# Choosing from crystals of space group R3 by effective hole mass

Which of 11 crystals of space group R3 has an effective hole mass of 1.527 mₑ, within 0.070 mₑ? I calculated the effective hole mass for one candidate at a time, using PBE in GPAW.

Earlier calculations already give the minimum direct gap of every candidate. They are listed below.

```
candidate,minimum direct gap (eV)
Al3GaS6,2.029
Ag5AuCl6,1.025
HfTiCd2O6,2.386
Ba3Mg2CdB3O9F3,3.649
NaLiNbPS6,1.047
CaCdSn2O6,1.871
Ba3CaMg2B3O9F3,4.105
Ba3Mg2ZnB3O9F3,4.117
Ba3Mg2HgB3O9F3,2.889
LuAl2GaS6,1.792
ZnPdPb2O6,0.379
```

Earlier results for crystals of space group R3 show that those with a larger minimum direct gap mostly have a larger effective hole mass. I used this to choose the candidates.

For Al3GaS6, the first candidate, the result is 0.650 mₑ.

That is too low, so the next candidate has a larger minimum direct gap: Ba3Mg2HgB3O9F3, at 2.889 eV. It gives 2.783 mₑ.

The last two results give a linear estimate of about 2.383 eV for the minimum direct gap. Among the remaining candidates, HfTiCd2O6 is nearest at 2.386 eV. It gives 1.491 mₑ.

So this crystal is the one that was wanted, and no further candidates need to be checked.